# The shear modulus of crystals of space group P31m: locating a chosen value

Among 10 crystals of space group P31m, the aim is to find one with a shear modulus of 40.3 GPa, within 3.0 GPa, by calculating the shear modulus with PET-OMAD-S in UPET 0.3.1 for one candidate after another.

The volume per atom of each candidate is known from earlier calculations and is listed below.

\begin{tabular}{lr}
\hline
candidate & volume per atom (Å³) \\
\hline
Zr2Hf3TiC3N3 & 11.653 \\
Al6AsP2N3 & 15.289 \\
Zn6Te5S & 26.351 \\
Al6As5N & 20.129 \\
Be5CdTe6 & 23.820 \\
GaIn5As6 & 27.269 \\
Ca6Sb3Br2Cl & 34.070 \\
Al5InP6 & 21.199 \\
Li2Al3AgTe6 & 26.103 \\
Al2In3BN6 & 11.976 \\
\hline
\end{tabular}

The choice is guided by earlier results for crystals of space group P31m: in these, a larger volume per atom mostly comes with a lower shear modulus.

For Be5CdTe6, the first candidate, the result is 30.1 GPa. Too low a result calls for a smaller volume per atom, and Al5InP6, with 21.199 Å³, gives 38.6 GPa. The crystal thus meets the target within the tolerance, and the search ended.